Let us find the pressure at which TaNbCo5Ru (Pmm2) reaches a volume per atom of 12.03 Å³, to within 0.02 Å³. We try settings one at a time, calculating each with VASP 6.6.1 at the PBEsol level. For this exercise, a calculation can be done at 0, 2.5, 5 and 7.5 GPa, but not in between or beyond these values.

At 2.5 GPa, the first calculation gives 11.91 Å³. With the result too low, we use a piece of physics: pressure lowers the volume per atom. That puts the next setting at 0 GPa, and the calculation gives 12.02 Å³. That is close enough to the target of 12.03 Å³, and we can stop.